### Which of the hafnium-doped crystals has the change in volume per atom we are after?

Which of 10 hafnium-doped crystals has a change in volume per atom of −0.444 %, within 0.100 %? To find out, we calculate the change in volume per atom with rVV10 in the unnamed code, one candidate at a time. The distance to the site's neighbours of every candidate is known from previous calculations. Here they are:

\begin{tabular}{lrrr}
\hline
candidate & crystal structure & defect & mean distance to neighbours (Å) \\
\hline
TiSe2 & CdI2 type & Hf-doped, cell of 27 atoms & 2.6680 \\
WMoTe3S & P3m1 & Hf-doped, cell of 24 atoms & 2.7124 \\
InSe & R3m & Hf-doped, cell of 28 atoms & 2.6250 \\
SnS2 & R-3m & Hf-doped, cell of 36 atoms & 2.5980 \\
Ge2Sb2Te5 & P-3m1 & Hf-doped, cell of 36 atoms & 2.9496 \\
Ge2BiSbTe5 & R3m & Hf-doped, cell of 36 atoms & 2.9601 \\
Sb2Te2Se & R-3m & Hf-doped, cell of 35 atoms & 2.8481 \\
Bi3SbTe6 & R3m & Hf-doped, cell of 40 atoms & 2.9625 \\
GeSb4Te6S & P-3m1 & Hf-doped, cell of 36 atoms & 2.9522 \\
MoSe2 & P6\_3/mmc & Hf-doped, cell of 24 atoms & 2.6455 \\
\hline
\end{tabular}

The choice is guided by a pattern seen earlier in hafnium-doped crystals. Those whose distance to the site's neighbours is larger mostly have a smaller change in volume per atom. The first candidate is Hf-doped InSe, with a change in volume per atom of 0.531 %. The value lies above the target. A crystal with a larger distance to the site's neighbours should help, so Hf-doped WMoTe3S (2.7124 Å) is next, giving 2.353 %. With Hf-doped WMoTe3S, the value moved away from the target rather than toward it. The distance to the site's neighbours is a guide, not the whole answer, so we carry on. We are above the target and go to a larger distance to the site's neighbours: the calculation for Hf-doped Ge2BiSbTe5, with a distance to the site's neighbours of 2.9601 Å, yields −0.503 %. So this is the crystal we set out to find, and it took three runs to get there.